This search looks for the share of Mg replaced by Zn at which the band gap of MgO (rock salt) comes to 3.08 eV, to within 0.20 eV. r2SCAN calculations, run in the unnamed code. Runs are possible only at 0, 25, 50, 75 and 100 %.

First run at 100 % gives 1.57 eV. Starting at an end of the range gave a value that was too low. That leaves settings on one side only. The next run uses 50 % and gives 2.34 eV. The last two runs put the target at about 2 % on a straight line. The closest setting, 0 %, gives 5.68 eV.

Between 0 % and 50 % the target is crossed, so 25 % is tried: 3.05 eV. That meets the target of 3.08 eV within tolerance. Search closed after four runs. For exactly 3.08 eV, interpolation gives about 24.7 %.